For YGa3O6 (R3), the biaxial strain in the (0001) plane is sought at which the density equals 6.122 g/cm³ to within 0.010 g/cm³. The calculations use PBE in the unnamed code. Runs can be carried out at the following settings only: -3, -2, -1 and 0 %.

At −2 %, the first calculation yields 6.051 g/cm³. It is known that stretching a crystal usually lowers its density. With the current value too low, this points to −3 % as the next setting, which gives 6.124 g/cm³. The result lies within the tolerance of the target value, so the search is complete after two runs.